## Selection from crystals of three elements by transverse speed of sound

It was to be found which of 13 crystals of three elements reaches a transverse speed of sound of 4.15 km/s, within 0.09 km/s. For this, the candidates were calculated one at a time with rev-vdW-DF2, using CP2K. For each candidate the mean nearest-neighbour distance was known beforehand from earlier calculations, as shown in the following table.

| candidate | structure | mean nearest-neighbour distance (Å) |
|---|---|---|
| Cd2TeSe | P4/mmm | 2.9636 |
| Na4HF3 | Pm-3m | 2.3301 |
| RuSbAs | Pmn2_1 | 2.5450 |
| SrSnO3 | cubic perovskite | 2.2314 |
| GaInN2 | P-4m2 | 2.0415 |
| HfTiN2 | P4/mmm | 2.1930 |
| Pb2TeS | P4/mmm | 3.1821 |
| Cd5Te4Se | I4/mmm | 2.9545 |
| Sc3GaSi | Pm-3m | 2.6759 |
| TiMoN2 | P4/mmm | 2.1421 |
| Sn2TeS | P4/mmm | 3.1063 |
| TiNbN2 | P4/mmm | 2.1705 |
| Ge2TeS | P4/mmm | 2.9001 |

Earlier results for crystals of three elements show that those with a larger mean nearest-neighbour distance mostly have a lower transverse speed of sound, and this was used to guide the choice of candidates. A value of 3.24 km/s was obtained for RuSbAs, the first candidate. Too low, so the search moved to a smaller mean nearest-neighbour distance, choosing TiNbN2 at 2.1705 Å. It gave 4.90 km/s. From a straight line through the last two results, a mean nearest-neighbour distance of about 2.3397 Å would be needed. Na4HF3, with 2.3301 Å, is the closest of those left and gave 3.46 km/s. By a linear estimate through the last two results, the target lies at a mean nearest-neighbour distance of about 2.2536 Å. Among the remaining candidates, SrSnO3 is closest, at 2.2314 Å, and gave 3.86 km/s. Too low a result was obtained, and the next candidate, HfTiN2, was picked for its smaller mean nearest-neighbour distance of 2.1930 Å. Its result is 4.22 km/s. The tolerance is met, so this is the crystal that was being looked for.